The task is to pick, from 8 crystals that contain lead, a crystal with an effective hole mass of 0.239 mₑ within 0.040 mₑ. We calculate the effective hole mass with optB86b-vdW in VASP, one candidate at a time. These calculations start from structures previously relaxed with r2SCAN.

The following table gives the band gap of the candidates, as found in earlier calculations.

| candidate | structure | band gap (eV) |
|---|---|---|
| CsRbPb2Br6 | Pmn2_1 | 2.80 |
| CaHf2PbO6 | I-42m | 3.43 |
| PbTe | P6_3/mmc | 1.14 |
| Ti2SnPb3O9 | Cm | 2.34 |
| WPbO4 | P2_13 | 4.45 |
| HfTiPb2O6 | Amm2 | 2.76 |
| NbPb2BiO6 | Amm2 | 1.75 |
| HfTiPb2O6 | P4/mmm | 1.66 |

Since earlier results for crystals that contain lead show that a larger band gap mostly goes with a larger effective hole mass, this trend serves as a guide in the search.

We begin with Ti2SnPb3O9, which gives 0.657 mₑ. The value lies above the target, so the next candidate should have a smaller band gap. We choose NbPb2BiO6 (1.75 eV) and obtain 0.676 mₑ. Against expectation, NbPb2BiO6 moved away from the target, a reminder that the band gap is only a rough guide. Since the result is too high, we move to HfTiPb2O6 (P4/mmm), whose band gap of 1.66 eV is smaller. Its result is 0.450 mₑ. Being above the target, this points to a smaller band gap, so we try PbTe at 1.14 eV. It yields 0.217 mₑ. This is the crystal that was sought, so the search ends here.